The target is a volume per atom of 21.510 Å³ for Al3GaAs2P2 (Pm), with a tolerance of 0.030 Å³. The setting varied is the strain along [010] under uniaxial stress. Each run uses r2SCAN in VASP 6.6.1. Runs were possible only at the settings -4.5, -3, -1.5 and 0 %.

We begin at 0 %. The result is 21.585 Å³. The value obtained so far is too high. Since stretching a crystal usually gives it more volume, the search moves to -1.5 %. This run gives 21.417 Å³. Between -1.5 % and 0 % there is no further setting to try. The target of 21.510 Å³ falls between their results, yet neither is close enough. Of the two, 0 % comes closest with 21.585 Å³. A straight line through both results crosses the target at roughly -0.7 %.